The task is to find, among 12 crystals of space group R3m, a crystal whose density is 5.47 g/cm³ within 0.10 g/cm³. Each candidate is calculated in turn with MACE-MPA-0, using MACE.

The table lists the candidates together with their mean atomic masses, which are already known.

| candidate | mean atomic mass (u) |
|---|---|
| B2SbAs | 55 |
| TiCrSiN | 35 |
| BiSb | 165 |
| In5P3N2 | 70 |
| NaVS2 | 35 |
| InAuTe2 | 142 |
| BaZrO2 | 65 |
| MgAlInO4 | 33 |
| Na4ZnAsP | 38 |
| Mg2AsI | 63 |
| ZnO | 41 |
| Al4Ag3 | 62 |

Among crystals of space group R3m, a higher mean atomic mass has mostly gone with a higher density in earlier results, and this guides which candidate to try.

1. For the first candidate, MgAlInO4, we obtain a density of 4.73 g/cm³.
2. To bring the value up, we move to B2SbAs, whose mean atomic mass of 55 u is higher. Its result is 5.60 g/cm³.
3. The result is above the target. The next candidate should have a lower mean atomic mass, and ZnO, at 41 u, gives 5.44 g/cm³.

So this is the crystal we were seeking, and no further candidates need be examined.